For Sr2HfTiO6 (P4/mmm) we are looking for the pressure that gives a density of 6.26 g/cm³, with a tolerance of 0.02 g/cm³. The calculations use SevenNet-l3i5 in SevenNet. Keep in mind that runs are possible only at 0, 3, 6 and 12 GPa, and at no other setting.

We begin at 12 GPa, which gives 6.63 g/cm³. Here the physics tells us where to go: pressure raises the density. Our value is too high, so we step to 6 GPa and get 6.43 g/cm³. The linear estimate from the last two runs is about 0.9 GPa. We take 0 GPa, the nearest setting we have, which gives 6.22 g/cm³. The target lies between the results at 0 GPa and 6 GPa, so we try 3 GPa, which sits between them. It gives 6.33 g/cm³. The target lies between the results for 0 GPa and 3 GPa, which are neighbouring settings, but neither result is within the tolerance. The closest is 0 GPa, with 6.22 g/cm³. A straight line between the two results reaches 6.26 g/cm³ at about 1.1 GPa.